This entry determines the biaxial strain in the (010) plane at which WMo (Cmme) attains a volume per atom of 15.70 Å³, within a tolerance of 0.03 Å³. The calculations use MACE-MPA-0 and were run in MACE 0.3.16. The available settings are restricted to -2, -1, 0, +1 and +2 %, and no intermediate values can be computed.

The first run, at 0 %, gives 15.86 Å³.

The next run uses -1 % and gives 15.70 Å³. This setting was chosen because the value so far was too high, and stretching a crystal usually gives it more volume. The deviation from the target is within the tolerance, and the search ends here.